### Worked example: the biaxial strain in the (001) plane at which Si2GeN4 (Pm) reaches a given density

Worked exercise: using MACE-MPA-0 in MACE 0.3.16, determine the biaxial strain in the (001) plane for which the density of Si2GeN4 (Pm) equals 3.832 g/cm³ to within 0.010 g/cm³. Only the settings -1.5, 0, +1.5 and +3 % can be computed. Intermediate values are not available.

At 0 % the calculation gives 3.900 g/cm³. It is known that stretching a crystal usually lowers its density. With the present result too high, that points us towards +1.5 %, and the calculation there gives 3.828 g/cm³. We are within the tolerance, so the search is complete. To hit 3.832 g/cm³ exactly, interpolation between the runs points to a setting of about +1.42 %.